**On the share of Al replaced by Ga required for a prescribed band gap of Al2Te5 (C2/m)**

The aim is to identify the share of Al replaced by Ga for which Al2Te5 (C2/m) exhibits a band gap of 0.99 eV within 0.03 eV. The calculations employ HSE06+D3 as implemented in VASP. Calculations could be carried out only at 0, 25, 50, 75 and 100 %.

A first calculation is made at 25 %, giving 1.24 eV.

This value is too high, and since a single run does not indicate the direction of change, a second run is made at 75 %. It gives 0.97 eV.

With this result inside the tolerance, the search is complete after two runs in total.

An interpolation between the calculated points places exactly 0.99 eV at about 71.3 %.